The question is which of 9 crystals of space group P1 has a band gap of 3.414 eV, within 0.100 eV. The band gap is calculated for one candidate at a time with r2SCAN in VASP 6.6.1. The underlying structures are those obtained from an earlier relaxation with PBEsol. The candidates are listed below together with their mean atomic mass, which is known in advance.

```
candidate       mean atomic mass (u)
BaPb2As2O8                      63.8
YAl2Ga2InN6                     40.1
Y2Sc6AlGaN10                    34.2
K2Li8NbSbO10                    23.1
Al3Ga2InAs4P2                   58.1
K3NaH4S4                        22.7
Al3GaIn8P12                     60.0
Fe4Sb3AsS4                      66.0
In12BiSb2As3P6                  93.4
```

In earlier results for crystals of space group P1, the mean atomic masses and band gaps mostly move in opposite directions: a higher mean atomic mass goes with a smaller band gap. The search draws on this. For Al3GaIn8P12, the first candidate, the result is 1.612 eV. To bring the result up, a candidate with a lower mean atomic mass is needed. The next calculation is for Y2Sc6AlGaN10, with a mean atomic mass of 34.2 u, and gives 0.770 eV. With Y2Sc6AlGaN10, the search moved away from the target rather than toward it, in contradiction to the rule of thumb. Evidently more than the mean atomic mass is involved. The search is carried on from here. Since the value falls short of the target, the next candidate should have a lower mean atomic mass. The calculation for K3NaH4S4, whose mean atomic mass is 22.7 u, gives 3.476 eV. The crystal thus meets the target of 3.414 eV, and the search concludes.